Target: band gap of Sr2HfSnO6 (P4/m) equal to 5.58 eV, tolerance 0.03 eV. Variable: pressure. Method: mBJ. Program: VASP. The crystal structures were relaxed beforehand with PBEsol. Runs are available only at the following settings: 0, 4, 8 and 12 GPa.

At 0 GPa, the calculated value is 4.88 eV. The initial run, at the outermost available setting, gave a value that is too low. One side of the range is left. 4 GPa is tried next and yields 5.13 eV. From a linear estimate the target lies at about 11.2 GPa. At 12 GPa, the nearest available setting, the value is 5.56 eV. The result agrees with the target of 5.58 eV within the tolerance. The search is complete after three runs.

Each run described above appears below, ordered by time of execution.

```
pressure (GPa)  band gap (eV)
0                        4.88
4                        5.13
12                       5.56
```